Setting the minimum direct gap of Si (diamond): a search over thickness of a hydrogen-capped film with (311) faces

Search over thickness of a hydrogen-capped film with (311) faces for Si (diamond). Goal: minimum direct gap 1.37 eV ± 0.04 eV. Each run uses LDA in GPAW. The calculations use structures relaxed earlier with HSE06. The available settings are limited to 6.6, 9.8, 13.1 and 16.4 Å.

Run 1 at 16.4 Å yields 1.06 eV.
The first run used the setting at one end of the range, and its value came out too low. That leaves only the settings on one side, so 9.8 Å is tried next. It gives 1.36 eV.
The result lies within tolerance. Total: two runs.